# A search among crystals of three elements for a chosen mean nearest-neighbour distance

Which of 11 crystals of three elements has a mean nearest-neighbour distance of 2.4712 Å, within 0.0300 Å? We calculate the mean nearest-neighbour distance with SevenNet-l3i5 in SevenNet 0.13.0, one candidate at a time.

The mean atomic mass of each candidate is already known and is listed below.

| candidate | structure | mean atomic mass (u) |
|---|---|---|
| Ag2BC2 | I4/mmm | 50.1 |
| TiBiO3 | R3m | 61.0 |
| YSc2N3 | I4/mmm | 36.8 |
| ZnIn2Te4 | spinel | 115.1 |
| Fe2Co3Ni | Pmm2 | 57.9 |
| ZrZnP | P-62m | 62.5 |
| ZnHg3S4 | Amm2 | 99.4 |
| In5As4P | I-4m2 | 90.5 |
| FeCoNi | Imm2 | 57.8 |
| AlCoO3 | R-3 | 26.8 |
| In8As3P5 | Pm | 81.1 |

We can use a trend from earlier results for crystals of three elements: those with a higher mean atomic mass mostly show a larger mean nearest-neighbour distance.

The first candidate is Ag2BC2, and its mean nearest-neighbour distance comes out as 1.7822 Å. The value is too low. ZnHg3S4, whose mean atomic mass is higher at 99.4 u, comes next and gives 2.4803 Å. This matches the target of 2.4712 Å within the tolerance, so this crystal is the one we were looking for, found after two runs.